Search over 14 crystals of space group Imma for a shear modulus of 86 GPa, within 3 GPa. One MACE-MPA-0 calculation per candidate, run in MACE. The candidates and their volumes per atom, as found in earlier calculations, are as follows.

```
candidate,volume per atom (Å³)
LuGaPb,25.259
FeNi2Pt,12.601
MgGa2O4,10.501
FeCoSi4,13.002
TiVMn,13.907
ScInCdO4,13.949
ZrSnS4,24.258
WSnS4,22.194
Na2BiSbSe4,26.991
MgAlInO4,11.486
TiNbN2,10.231
MgZnSnO4,11.795
TiMoN,12.158
ScHfAlGa,18.641
```

The choice of candidates follows a trend seen earlier for crystals of space group Imma. Those with a larger volume per atom mostly have a lower shear modulus. The first candidate is WSnS4. Its shear modulus comes out as 23 GPa. Too low, so a crystal with a smaller volume per atom is next: MgGa2O4 (volume per atom 10.501 Å³). It gives 85 GPa. This crystal meets the target within the tolerance. The search stops here.